Which of 9 crystals of four elements has a formation energy of -2.264 eV/atom, within 0.080 eV/atom? The formation energy was calculated for one candidate at a time with PBEsol in VASP.

Earlier calculations provide the volume per atom for every candidate, as given in the following table.

```
candidate           volume per atom (Å³)
Cs4Pb4BrCl11 (Pm)                  32.83
Li2MoGeSe6 (R-3)                   19.62
BaEuV2O6 (P4/mmm)                  11.46
AlGaAg6F12 (R-3m)                  13.74
Sr2TiMnTe6 (P-3m1)                 28.72
Al3InSb3As (R3m)                   28.84
LuMgNO (P4/mmm)                    11.78
Ru3Mo3SiGe2 (P-6)                  14.34
MgZn4CdO6 (P3)                     12.49
```

Among crystals of four elements, a larger volume per atom has in earlier results mostly gone together with a higher formation energy, and the search makes use of this.

Starting with Li2MoGeSe6, the result is -0.388 eV/atom. As the result exceeds the target, the search moves to a smaller volume per atom. The next candidate, LuMgNO (11.78 Å³), yields -2.260 eV/atom. Since the value is within the tolerance, this crystal is identified as the one sought, and no further candidates need to be examined.